Among 9 crystals with the zinc-blende structure, the one with a transverse speed of sound of 1.461 km/s, within 0.100 km/s, was sought by calculating one candidate after another with MACE-MPA-0 in MACE. For each candidate, the volume per atom is already known from previous calculations and is shown below.

```
candidate  volume per atom (Å³)
ScN                       14.73
ZnS                       20.21
GaAs                      23.63
BN                         6.00
BAs                       13.88
GaN                       11.68
HgS                       27.14
CuCl                      20.03
CdS                       26.30
```

Earlier results for crystals with the zinc-blende structure show that those with a larger volume per atom mostly have a lower transverse speed of sound, and this guided the choice of candidates.

The first candidate is GaAs, whose transverse speed of sound comes out as 2.556 km/s. Since the result lies above the target, the next candidate has a larger volume per atom. It is HgS, at 27.14 Å³, and it gives 1.459 km/s. That matches 1.461 km/s within the tolerance, so this crystal is the one being looked for.